### Share of Si replaced by Pb required for a given mean nearest-neighbour distance of Si3GeSnC3 (Pmm2)

The task is to determine the share of Si replaced by Pb at which the mean nearest-neighbour distance of Si3GeSnC3 (Pmm2) reaches 2.023 Å, within 0.020 Å. This is addressed by calculations with r2SCAN in VASP 6.6.1. Only the following settings can be evaluated: 0, 33.3, 66.7 and 100 %.

The first run, at 0 %, gives 1.978 Å. With the first run at the limit of the range giving too low a value, the remaining settings all lie on one side of it. Of these, 66.7 % is taken next. The result is 2.144 Å. A straight line through the last two runs reaches the target at about 18 %. The nearest available setting is 33.3 %, which gives 2.033 Å. This satisfies the tolerance, and the search is concluded.